A search through point defects in crystals that contain sulfur for a wanted change in volume per atom

In this section I try to find which of 8 point defects in crystals that contain sulfur has a change in volume per atom of −1.223 % to within 0.200 %, calculating the change in volume per atom of one candidate after another with PBE+D3(BJ) in VASP.

The distance to the site's neighbours of each candidate is already known from earlier calculations and is listed in the table below.

```
candidate   crystal structure                                                             defect  mean distance to neighbours (Å)
Ga4Se3S                  P3m1                                                            16.7% I                            2.891
Ga4In4Se7S               P3m1                                                           8.33% Zn                            2.450
Zr2TeS3                  P3m1  I-doped, +3% biaxial strain in the (0001) plane, cell of 24 atoms                            3.039
Mo4Te2SeS5               P3m1                                                             25% Bi                            2.710
W3MoSe7S                 P3m1                                         Re-doped, cell of 36 atoms                            2.524
VW3S8                   P-6m2                                                           16.7% Bi                            2.798
ZrHf2Se4S2               P3m1                                         As-doped, cell of 36 atoms                            2.659
SnS2                CdI2 type                                         Hf-doped, cell of 27 atoms                            2.564
```

For point defects in crystals that contain sulfur, earlier results indicate that a larger distance to the site's neighbours usually goes together with a larger change in volume per atom. This helped in deciding which candidate to try. The first calculation was done for I-doped Zr2TeS3, and the result is 4.184 %. The value is above the target, so the search moves to a candidate with a smaller distance to the site's neighbours. This is Mo4Te2SeS5 with 25% Bi, whose distance to the site's neighbours is 2.710 Å, and it gives 8.388 %. Contrary to the rule of thumb, the result for Mo4Te2SeS5 with 25% Bi went away from the target, showing that the distance to the site's neighbours is not all that counts, and so the search carries on. Because the last result is too high, Ga4In4Se7S with 8.33% Zn was taken next, as its distance to the site's neighbours of 2.450 Å is smaller, and the calculation gives −1.319 %. This meets the target of −1.223 % within the tolerance, so the search ends with this crystal after three runs.